Among 14 lead-doped crystals, we look for one whose substitution energy comes to 1.00 eV, allowing 0.20 eV. The substitution energy is obtained with PET-OMat-S in UPET, candidate by candidate.

Earlier calculations give the change in volume per atom of each candidate, as listed in the following table.

\begin{tabular}{lrrr}
\hline
candidate & crystal structure & defect & change in volume (\%) \\
\hline
ZrHfN2 & P-1 & Pb-doped, cell of 32 atoms & 2.74 \\
Al3Ag & C2/m & Pb-doped, cell of 36 atoms & 2.78 \\
Sr2HfSnO6 & I4/m & Pb-doped, cell of 40 atoms & 1.29 \\
AlP & zinc blende & Pb-doped, cell of 32 atoms & 1.85 \\
AlB2 & P6/mmm & Pb-doped, cell of 54 atoms & 4.22 \\
Al5InN6 & Cm & Pb-doped, cell of 24 atoms & 5.51 \\
Nb3In & Pm-3n & Pb-doped, cell of 32 atoms & 0.32 \\
Li3N & P6/mmm & Pb-doped, cell of 32 atoms & 2.68 \\
Al2Pt & antifluorite & Pb-doped, cell of 24 atoms & 2.53 \\
LiGeB4 & Pmmm & Pb-doped, cell of 24 atoms & 10.48 \\
MgCu4Sn & F-43m & Pb-doped, cell of 24 atoms & 1.12 \\
AlBSb2 & R3m & Pb-doped, cell of 28 atoms & 2.49 \\
Cd2Sn2Sb3P & C2 & Pb-doped, cell of 32 atoms & 0.56 \\
ZnS & zinc blende & Pb-doped, cell of 32 atoms & 3.84 \\
\hline
\end{tabular}

Previous results for lead-doped crystals indicate that a larger change in volume per atom mostly comes with a higher substitution energy. Candidates are chosen with this in mind.

The first candidate is Pb-doped ZnS, whose substitution energy comes out at 1.75 eV. With the last value too high, Pb-doped Al3Ag is taken next, as its change in volume per atom (2.78 %) is smaller. The calculation yields 1.08 eV. Here the target of 1.00 eV is met, and the crystal in question has been found after two runs.